Tuning the change in volume per atom of InNi2Bi (P4mm) by pressure

The aim was to find the pressure at which InNi2Bi (P4mm) attained a change in volume per atom of -11.28 % within 0.40 %. Calculations were performed with r2SCAN in the unnamed plane-wave code. Only the settings 4, 8, 12 and 16 GPa were available for the calculations.

The starting point was 8 GPa, with a result of -6.68 %. The first value was too high. To find the direction of change, a run at 12 GPa was added, yielding -9.22 %. A linear estimate based on the last two runs gave about 15.2 GPa, and the next calculation was made at the nearest setting, 16 GPa. It gave -11.44 %. The result was accordingly accepted as matching the target of -11.28 %, and the search was stopped.